Finding the biaxial strain in the (0001) plane that gives ScAlN2 (R-3m) a chosen mean nearest-neighbour distance

I tried to determine the biaxial strain in the (0001) plane at which ScAlN2 (R-3m) reaches a mean nearest-neighbour distance of 2.0828 Å, allowing a deviation of 0.0020 Å. All runs were done with LDA in CP2K 2026.2. My calculations are limited to the settings -1.6, -0.8, 0, +0.8 and +1.6 %.

At 0 %, where I began, the value came out as 2.0916 Å.
The value so far was too high. Since stretching a crystal usually moves its atoms apart, I moved to −0.8 %, which gave 2.0815 Å.
Since this lies within the tolerance, I took it as the final result and stopped.